The question is at which biaxial strain in the (001) plane the strain normal to the plane of Si3Ge2Sn (Imm2) reaches -2.88 %, within 0.30 %. It is answered by calculations with GFN1-xTB in tblite. At settings other than -2.4, -1.2, +1.2 and +2.4 %, no runs could be done.

At -1.2 %, the first calculation yields 1.32 %. The current result is too high, and a crystal that is stretched in a plane usually gets thinner across it. This fixes the side on which the next setting is chosen. At +2.4 % the calculation gives -2.71 %. This lies within the tolerance, and the search ends after two runs.